At which strain along [0001] under uniaxial stress does the band gap of InAlN2 (P3m1) reach 1.95 eV, within 0.01 eV? This was determined with HSE06@PBE calculations in GPAW 26.7.0. Prior to computing the properties, each structure was relaxed with PBEsol. At -1.5, -0.75, 0, +0.75 and +1.5 %, and at no other setting, runs could be performed.

The search begins at 0 %, where the result is 2.08 eV. A second run at −1.5 % is needed, since the first value lies above the target and says nothing about the direction. It returns 2.20 eV.

Next, +1.5 % is chosen as the available setting nearest to +1.62 %, where a straight line through the last two results meets the target. It gives 1.95 eV. This meets the target: at +1.5 % the value is 1.95 eV, after three runs in total.

Listed in the following table, in the order in which they were carried out, are all runs described above.

```
strain (%)  band gap (eV)
0                    2.08
−1.5                 2.20
1.5                  1.95
```